# A crystal with a chosen band gap among crystals that contain aluminium

Which of these 11 crystals that contain aluminium comes to a band gap of 0.5 eV, within 0.1 eV? Each is calculated in turn with PBE+D3 using CP2K.

The candidates and their mean nearest-neighbour distances, as found in earlier calculations, are these:

| candidate | mean nearest-neighbour distance (Å) |
|---|---|
| AlGa2As3 (I-4m2) | 2.4699 |
| AlInSbAs (R3m) | 2.6331 |
| AlGa6As4N3 (R3m) | 2.1764 |
| Al2Ga (I4/mmm) | 2.8264 |
| AlBPN (P3m1) | 1.7709 |
| AlGaIn2As2P2 (Pmm2) | 2.4677 |
| La2LuAlO6 (C2/m) | 2.0488 |
| Al4Sb3P (Cm) | 2.5288 |
| Al2In4As3P3 (Pmm2) | 2.5151 |
| Al2Ga3Sb3As2 (Imm2) | 2.5448 |
| AlGa2As2P (I-4m2) | 2.4292 |

Within crystals that contain aluminium, earlier results link a larger mean nearest-neighbour distance to a smaller band gap in most cases. This points the search to the next candidate. First comes La2LuAlO6, whose band gap is 3.7 eV. To lower the result, we choose Al2Ga, whose mean nearest-neighbour distance of 2.8264 Å is larger. The calculation gives 0.0 eV. A straight line through the last two results puts the target at a mean nearest-neighbour distance of about 2.7213 Å. Of the remaining candidates, AlInSbAs comes nearest, with 2.6331 Å, and it gives 0.0 eV. This is too low, so a crystal with a smaller mean nearest-neighbour distance is next: AlGa2As3, with 2.4699 Å. It gives 0.7 eV. The last two results, joined by a straight line, reach the target at a mean nearest-neighbour distance of about 2.5165 Å. Next comes Al2In4As3P3, the closest left at 2.5151 Å, which gives 0.6 eV. Its value matches the target of 0.5 eV within the tolerance, so this is the crystal the search looked for.